Using CHGNet 0.3.0 in the chgnet package, we calculate the volume per atom of 9 crystals of space group P4/mmm that contain palladium one by one until we find a volume per atom of 16.62 Å³ within 0.20 Å³.

The table lists the mean atomic mass of the candidates, which is known in advance.

```
candidate,mean atomic mass (u)
AuPd,151.69
PdPt,150.75
Ni3Pd,70.62
Fe5Co4Pd,62.14
BaPd2P2,82.42
AgPd,107.15
MnPdO2,48.34
Fe2CoPd,69.26
ScTaPd6,108.05
```

For crystals of space group P4/mmm that contain palladium, earlier results suggest a simple rule: a higher mean atomic mass usually means a larger volume per atom. We let this rule steer the search. The first calculation, for MnPdO2, gives 11.31 Å³. With the value too low, the next choice is ScTaPd6, which has a higher mean atomic mass of 108.05 u and gives 15.89 Å³. As the value falls short of the target, the next candidate is chosen with a higher mean atomic mass. This is PdPt (150.75 u), which yields 15.55 Å³. Here the trend breaks down: PdPt ends up further from the target. We keep in mind that the mean atomic mass is only a rough guide and continue. As the value falls short of the target, the next candidate is chosen with a higher mean atomic mass. This is AuPd (151.69 u), which yields 16.75 Å³. This is the crystal that meets the target of 16.62 Å³, so the search is complete.